Target: an ionisation energy of 7.622 eV, within 0.080 eV. Candidates: 13 films that contain silicon. Each is calculated in turn with LDA in SIESTA. Before these calculations, each structure was relaxed with PBE. Below is the band gap for each candidate, as found in earlier calculations.

| candidate | crystal structure | film | band gap (eV) |
|---|---|---|---|
| Si3Sn(11-20) | P3m1 | 4.1 Å, H-capped | 2.6 |
| Ge2SiN4(010) | P2_1/m | 6.1 Å | 1.3 |
| SiGeSn2(11-20) | P3m1 | 4.3 Å, H-capped | 2.2 |
| Si5Sn(11-20) | P3m1 | 4.0 Å, H-capped | 2.0 |
| SiGe(11-20) | R-3m | 6.0 Å, H-capped | 1.4 |
| MgSiN2(110) | I-42d | 4.9 Å | 2.0 |
| Si2Ge5C3(11-20) | R3m | 6.9 Å | 0.2 |
| ZrSiO4(001) | I4_1/a | 8.0 Å | 3.9 |
| SiC(110) | zinc blende | 15.5 Å, H-capped | 1.6 |
| Si3N4(0001) | P6_3/m | 4.4 Å | 1.2 |
| Si2Sn(100) | I-4m2 | 4.1 Å, H-capped | 1.3 |
| Al4SiO8(001) | C2/m | 22.3 Å | 2.5 |
| Si3GeC2(100) | C2 | 10.2 Å | 0.2 |

Earlier results for films that contain silicon show that those with a larger band gap mostly have a higher ionisation energy. This guides the choice of candidate. For MgSiN2(110), the first candidate, the ionisation energy comes out as 5.148 eV. Below the target. Si3Sn(11-20) has a larger band gap, 2.6 eV, and gives 5.576 eV. The result falls short of the target, so a crystal with a larger band gap follows. ZrSiO4(001), with 3.9 eV, gives 7.657 eV. The result lies within the tolerance, so this is the crystal being sought.